Selecting from tin-doped crystals that contain sulfur by change in volume per atom

Sought: a crystal among 8 tin-doped crystals that contain sulfur with a change in volume per atom of 1.351 %, to within 0.040 %. Calculations use PBE+D3(BJ) in the unnamed plane-wave code, one candidate after another.

The table lists the distance to the site's neighbours for each candidate, taken from earlier calculations.

| candidate | crystal structure | defect | mean distance to neighbours (Å) |
|---|---|---|---|
| BiSb3Te3S3 | R3m | Sn-doped, cell of 30 atoms | 2.80 |
| GaIn3S4 | P3m1 | Sn-doped, cell of 32 atoms | 2.63 |
| Ga3InSe2S2 | P3m1 | Sn-doped, cell of 32 atoms | 2.62 |
| Al4TeSeS2 | P3m1 | Sn-doped, cell of 32 atoms | 2.76 |
| Bi2SO5 | Aem2 | Sn-doped, cell of 32 atoms | 2.56 |
| Ga3InSe3S | P3m1 | Sn-doped, cell of 32 atoms | 2.69 |
| Al8Se5S3 | P3m1 | Sn-doped, cell of 48 atoms | 2.65 |
| SiS2 | Ibam | Sn-doped, cell of 48 atoms | 2.40 |

For tin-doped crystals that contain sulfur, earlier results show that the change in volume per atom is mostly smaller when the distance to the site's neighbours is larger, so the next candidate is chosen with that in mind.

The search starts with Sn-doped Ga3InSe2S2, which gives 0.544 %. The result is too low. Next is Sn-doped SiS2, whose distance to the site's neighbours is smaller at 2.40 Å, and it gives 1.329 %. This crystal meets the target within the tolerance, which ends the search.